### Electron affinity across films with (11-20) faces

This entry looks for an electron affinity of 3.41 eV, to within 0.09 eV, among 9 films with (11-20) faces, calculating one candidate at a time with r2SCAN in GPAW. Earlier calculations already give the band gap of every candidate, listed below.

| candidate | crystal structure | film | band gap (eV) |
|---|---|---|---|
| AlBN2(11-20) | P3m1 | 7.1 Å | 2.985 |
| Ba2PCl(11-20) | R-3m | 9.2 Å | 1.491 |
| CaGaGeH(11-20) | P3m1 | 6.2 Å | 0.480 |
| CsGeCl3(11-20) | R3m | 3.9 Å | 3.868 |
| AlP(11-20) | wurtzite | 11.6 Å | 2.232 |
| SrAgAs(11-20) | P6_3/mmc | 8.9 Å | 0.462 |
| SrGaSiH(11-20) | P3m1 | 8.4 Å | 0.781 |
| Ga2BAs3(11-20) | P3m1 | 5.8 Å | 0.279 |
| AlGaBAs3(11-20) | P3m1 | 7.7 Å | 1.082 |

Guiding the choice: in earlier results for films with (11-20) faces, those with a larger band gap mostly had a smaller electron affinity.

The search starts with AlGaBAs3(11-20), whose electron affinity comes out at 4.27 eV. The result lies above the target, so the search moves to a larger band gap. AlP(11-20), at 2.232 eV, gives 3.79 eV. The two most recent results, joined by a straight line, point to a band gap of roughly 3.142 eV. AlBN2(11-20), with 2.985 eV, is the nearest remaining candidate, and its calculation gave 2.15 eV. Ending the search at this point. The runs made so far, read together with the search rule, place the band gap of the wanted crystal between 2.232 eV and 2.985 eV. No candidate left untried has a band gap in that interval. The nearest we came was AlP(11-20)'s value of 3.79 eV.